The task is to find the share of Ti replaced by Ge at which the density of TiO2 (Fd-3m) reaches 2.5 g/cm³, within 0.1 g/cm³. We answer it with PBEsol calculations in the unnamed code. Here the available settings are 0, 25, 50, 75 and 100 %, and results exist for no others.

Starting at 100 %, the result is 2.8 g/cm³. We started at one end of the available settings, and the value there is too high. Only the settings on the opposite side can help, so the next run uses 50 % and yields 2.3 g/cm³. Taking the last two runs as points on a straight line puts the target at roughly 70 %. Running at 75 %, as near to that as the settings allow, gives 2.5 g/cm³. The result agrees with 2.5 g/cm³ to within the tolerance, and no further runs are needed.